Using PBEsol in the unnamed plane-wave code, we calculate the formation energy of 13 crystals that contain hafnium one by one until we find a value within 0.10 eV/atom of −1.24 eV/atom. The table below gives the known mean atomic mass of each candidate.

\begin{tabular}{lr}
\hline
candidate & mean atomic mass (u) \\
\hline
HfTaCN (R3m) & 96 \\
Zr2HfSiO8 (Pm) & 43 \\
HfTa2Nb2C5 (Imm2) & 79 \\
HfSi2Ge3 (Cm) & 75 \\
HfPt3 (P6\_3/mmc) & 191 \\
HfMn5As4 (Cm) & 75 \\
ZrHf2TiN4 (I-4m2) & 69 \\
HfNbMo2N4 (P4/mmm) & 65 \\
Zr3HfO8 (Pmmm) & 48 \\
Hf2Ti3VN6 (Cm) & 53 \\
ZrHf2NbN4 (I-4m2) & 75 \\
ZrHfN2 (P4/mmm) & 74 \\
Zr3HfSi2C2 (Pm) & 67 \\
\hline
\end{tabular}

Earlier results for crystals that contain hafnium show that those with a higher mean atomic mass mostly have a higher formation energy. We use this to guide the choice of the next candidate. Starting with HfPt3, we obtain −1.10 eV/atom. Since the value is too high, the next choice is HfTaCN, whose mean atomic mass of 96 u is lower. It yields −1.22 eV/atom. Done after two runs: HfTaCN comes out at −1.22 eV/atom, within tolerance.